Among 12 films with (110) faces that contain ruthenium, the one sought has a density of states near the Fermi level of 0.59 states/eV per atom, allowing 0.02 states/eV per atom. Its density of states near the Fermi level is obtained candidate by candidate with r2SCAN in the unnamed plane-wave code.

Each candidate's mean nearest-neighbour distance, taken from earlier calculations, is shown in the following table.

| candidate | crystal structure | film | mean nearest-neighbour distance (Å) |
|---|---|---|---|
| TiRu2Si(110) | Heusler | 10.5 Å | 2.536 |
| Al2CuRu(110) | P4/mmm | 4.3 Å | 2.538 |
| Ru(110) | fcc | 8.0 Å | 2.548 |
| IrRuSiGe(110) | P4mm | 8.2 Å | 2.500 |
| Al5Co4Ru(110) | P4/mmm | 8.1 Å | 2.425 |
| Ti5Ru4W(110) | P4/mmm | 8.6 Å | 2.593 |
| Al6Ni5Ru5Si4(110) | – | 10 Å, Si at the surface | 2.463 |
| Al2NiRu(110) | P4/mmm | 12.6 Å | 2.494 |
| TiAlRu2(110) | P4/mmm | 8.5 Å | 2.574 |
| RuSi(110) | CsCl type | 12.3 Å | 2.470 |
| Sc3AuRu2(110) | P4/mmm | 9.2 Å | 2.710 |
| Ta10CuRuW8(110) | – | 9 Å, Cu at the surface | 2.704 |

Earlier results for films with (110) faces that contain ruthenium show that those with a larger mean nearest-neighbour distance mostly have a higher density of states near the Fermi level. This guides the choice among the candidates.

1. A first calculation, for Ta10CuRuW8(110), yields 0.73 states/eV per atom.
2. Since the result exceeds the target, Ti5Ru4W(110) follows, its mean nearest-neighbour distance being smaller at 2.593 Å. The result is 0.83 states/eV per atom.
3. With Ti5Ru4W(110), the result moves the wrong way, which shows that mean nearest-neighbour distance alone does not decide the outcome. Since the result exceeds the target, IrRuSiGe(110) follows, its mean nearest-neighbour distance being smaller at 2.500 Å. The result is 0.53 states/eV per atom.
4. A straight line through the last two results puts the target at a mean nearest-neighbour distance of about 2.519 Å. Of the remaining candidates, TiRu2Si(110) comes nearest (2.536 Å) and gives 0.39 states/eV per atom.
5. TiRu2Si(110) does not follow the rule of thumb: its result lies further from the target. The mean nearest-neighbour distance is only part of the picture. With the result too low, TiAlRu2(110) is chosen for its larger mean nearest-neighbour distance of 2.574 Å. It returns 0.58 states/eV per atom.

This crystal matches the target of 0.59 states/eV per atom and is the one that was looked for. The search ends after five runs.